Calculations with PBE in Elk 10.4.9 were used to establish the biaxial strain in the (110) plane at which GaAs (zinc blende) attained a minimum direct gap of 0.578 eV, with a tolerance of 0.010 eV. Structural relaxation had been carried out beforehand with PBEsol, and those structures were used without change. The grid of settings comprised -2, -1, 0 and +1 % only.

Starting at 0 %, we obtained 0.492 eV.

A second run was needed to determine the direction, because the value was too low. At −2 % it gave 0.578 eV. This lay close enough to the target of 0.578 eV, and the search stopped after two runs.